I want to find, among 12 crystals that contain aluminium, one with a density of 4.02 g/cm³, within 0.10 g/cm³. I compute the candidates one after another with PBE+D3 in CP2K.

The mean atomic mass is already known for each candidate:

```
candidate       structure  mean atomic mass (u)
AlCuTe2              Amm2                  86.4
Al4As3P               R3m                  45.5
Al2AsP                R3m                  40.0
AlIn7AsP7              Pm                  70.2
AlB3N4                R3m                  14.4
AlInC        half-Heusler                  51.3
AlGaSbP              Pmm2                  62.4
AlInSbP              P3m1                  73.6
AlIn2Sb2As           P3m1                  95.8
Al3InSb2P2             Pm                  62.7
AlGa6Sb3As4           R3m                  79.3
NaAlHg2As2           Ibam                 100.2
```

Guide for the search: among crystals that contain aluminium, earlier results show that a higher mean atomic mass mostly comes with a higher density.

The first candidate is AlInSbP, which gives 4.43 g/cm³.

With the result above the target, I go to a lower mean atomic mass and calculate Al3InSb2P2 (62.7 u). It gives 4.01 g/cm³.

The result is close enough to 4.02 g/cm³, so this crystal is my answer.